### Target band gap for Pt2Sn2SeS7 (Cm): a scan over strain along [100] under uniaxial stress

We seek the strain along [100] under uniaxial stress for which the band gap of Pt2Sn2SeS7 (Cm) equals 1.088 eV within 0.010 eV. The calculations are done with r2SCAN+D3(BJ) using VASP 6.6.1. Only the settings -3, -1.5, 0, +1.5 and +3 % were available for the runs.

A first calculation at +3 % returns 1.351 eV. Since the first setting lies at one end of the range, a result that is too high leaves only one side open. The search moves to +1.5 %. This run gives 1.290 eV.

The last two runs suggest, on a straight line, a setting of about −3.5 %. The closest available choice is −3 %, which gives 1.092 eV. The result is within the tolerance. No further runs are needed.